Goal: find the share of Se replaced by S at which the volume per atom of Fe2Se3 (R-3c) reaches 13.127 Å³, within 0.100 Å³. Calculated with PBEsol in VASP. The available settings are 0, 33.3, 50, 83.3 and 100 %. Nothing in between can be run.

First run at 0 %: 15.568 Å³.

The value from the first run was too high. That run was already at an end of the available settings. So the search moves to the one side left. Next is 33.3 %, with 14.749 Å³.

A line through the last two points hits the target near 99 %. Closest option is 100 %. Got 13.144 Å³.

This is within the tolerance of the target. The search ends.